Searching crystals that contain potassium for a chosen minimum direct gap

Among 15 crystals that contain potassium, we look for one with a minimum direct gap of 2.23 eV, to within 0.10 eV. Each candidate is calculated in turn with PBE, using CP2K. Before these calculations, the structures had been relaxed with a different method, r2SCAN. The following table shows the mean atomic mass, which is known for every candidate.

```
candidate  structure  mean atomic mass (u)
KLaSn2O6      P4/mmm                    51
KLaHfTiO6      F-43m                    50
K3NbO8         I-42m                    28
KLaHf2O6        Pmm2                    63
KLaZr2O6        Pmm2                    46
K3NaSe2O6        P-3                    33
K2TiF6         P-3m1                    27
KHf2BiS6      P4/mmm                    80
KLuZr2O6        Pmm2                    49
K2SeOF4         Cmcm                    31
KSbO3            R-3                    42
K2TeOF4         Cmcm                    37
KSrCO3F        P-6m2                    29
KAlSiO4         P6_3                    23
KLaTi2O6        Pmm2                    37
```

We are guided by earlier results for crystals that contain potassium, in which those with a higher mean atomic mass mostly show a smaller minimum direct gap.

1. First we calculate KAlSiO4 and obtain 4.81 eV.
2. Since the value is too high, we pick a candidate with a higher mean atomic mass. That is KLaSn2O6, at 51 u, which yields 1.81 eV.
3. The straight line through the two most recent results meets the target at a mean atomic mass near 47 u. So KLaZr2O6 is next, at 46 u, and it gives 3.48 eV.
4. Treating the last two results as lying on a straight line, we expect the target near a mean atomic mass of 50 u. We take KLaHfTiO6, whose mean atomic mass of 50 u is closest, and get 2.29 eV.

With this crystal the target of 2.23 eV is met, and the search ends after four runs.